The aim is to find the share of N replaced by P at which the lattice parameter a of MgZnSi2N4 (P2_1) reaches 6.11 Å, within 0.05 Å. Calculations with PBE in the unnamed code are used. Results can be obtained for 0, 37.5, 62.5, 75 and 100 %, but not for intermediate or other settings.

Starting at 100 %, the result is 6.58 Å. With the value of the first run too high at the extreme setting, the search can proceed in one direction only. It continues with 75 %, giving 6.34 Å. Fitting a straight line to the last two runs puts the target near 51 %. At 62.5 %, the nearest available setting, the result is 6.25 Å. By linear estimate from the last two runs, the target lies at about 43 %. The run at 37.5 %, the nearest setting available, gives 6.00 Å. None of the available settings meets the target. The results for 37.5 % and 62.5 %, which are neighbours, enclose 6.11 Å but both lie outside the tolerance. Of the two, 37.5 % is closer, with 6.00 Å. Linear interpolation gives an estimate of about 49 %.